Question: at which biaxial strain in the (11-20) plane does the volume per atom of LiNbO3 (R3c) reach 10.407 Å³, within 0.040 Å³? Answered with PBEsol calculations in SIESTA. Runs are limited to -3, -1.5, 0, +1.5 and +3 %.

At +1.5 % the calculation gives 10.815 Å³.

Current value: too high. It is known that stretching a crystal usually gives it more volume. This points to -1.5 % as the next setting, and it gives 10.384 Å³. That lies close enough to the target of 10.407 Å³, and the search stops here after two runs.